The task is to pick out, from 10 crystals of space group R3m, a crystal whose minimum optical phonon frequency is 28.88 cm⁻¹ within 3.00 cm⁻¹. Each candidate is calculated in turn with PBE, using VASP 6.6.1. The table below lists the volume per atom for each candidate, taken from earlier calculations.

| candidate | volume per atom (Å³) |
|---|---|
| Al4GaSb5 | 30.2 |
| CsKPtBr3Cl3 | 33.1 |
| RbClO3 | 19.6 |
| Ti2Si3C5 | 11.6 |
| Zn5Te3Se2 | 27.1 |
| Zr2Rh2BiSb | 21.7 |
| Zn2Cd2HgS5 | 23.8 |
| BiSb7 | 32.7 |
| Li2AlGaGe2 | 18.2 |
| AlGaPN | 15.9 |

Among crystals of space group R3m, a larger volume per atom has mostly gone with a lower minimum optical phonon frequency in earlier results. That helped decide which candidate to try.

First came RbClO3. Its minimum optical phonon frequency came out at 71.60 cm⁻¹. The result lies above the target. The next candidate was Zn5Te3Se2, with a larger volume per atom of 27.1 Å³, and it gave 29.42 cm⁻¹. That matches the target of 28.88 cm⁻¹ within the tolerance, so this is the crystal I was looking for. It took two runs to find it.